The search looks for the biaxial strain in the (0001) plane that brings the mean nearest-neighbour distance of Si5Sn7 (P3m1) to 2.5876 Å within 0.0020 Å, using PBE calculations in Quantum ESPRESSO 7.5. The available settings are -3, -2, -1 and 0 %. Runs at other settings are not possible.

A first run at -3 % yields 2.5840 Å. The current value is too low. Since stretching a crystal usually moves its atoms apart, the next run uses -2 %, which gives 2.5927 Å. Neither of the neighbouring settings -3 % and -2 % gives a result within the tolerance, although 2.5876 Å lies between their results. The nearer result is that of -3 %, 2.5840 Å. The target would be reached at about -2.6 % on a straight line between them.